## Locating the pressure that gives AgSiB (P6_3/mmc) a chosen mean nearest-neighbour distance

Calculations with PBEsol, run in VASP, are used to find the pressure at which AgSiB (P6_3/mmc) has a mean nearest-neighbour distance of 2.237 Å to within 0.002 Å. The choice of setting is confined to 0, 2.5, 5, 7.5 and 10 GPa.

First run: 2.264 Å at 0 GPa. Because pressure usually brings the atoms closer together, a value that is too high points towards 5 GPa. That setting yields 2.238 Å. The result is close enough to the target, and no further runs are needed.